A target bulk modulus among crystals of space group Cm

This record follows a search through 11 crystals of space group Cm for a bulk modulus of 56 GPa, within 4 GPa. Each candidate is calculated in turn with PET-OMAD-S, using UPET 0.3.1.

The table below lists the mean nearest-neighbour distance of each candidate, taken from earlier calculations.

| candidate | mean nearest-neighbour distance (Å) |
|---|---|
| Ca2AsP5 | 2.39 |
| MgCd2Hg3S6 | 2.50 |
| AlB5P6 | 1.99 |
| Al3In3As5P | 2.48 |
| Mg6Cd2SeS7 | 2.46 |
| Sc3Al2GaN6 | 1.95 |
| Ga3B3Sb4As2 | 2.28 |
| Y2Sc3InN6 | 2.27 |
| GeSnPb3C3 | 2.29 |
| NbSi3Ge2C2 | 2.04 |
| YAl2InN4 | 1.96 |

Among crystals of space group Cm, a larger mean nearest-neighbour distance has mostly gone with a lower bulk modulus in earlier results. We use this to pick the next candidate.

The search begins with Y2Sc3InN6, and the result is 177 GPa. The value is too high, which points to a larger mean nearest-neighbour distance. The next choice, MgCd2Hg3S6 at 2.50 Å, yields 58 GPa. The search therefore ends with this crystal.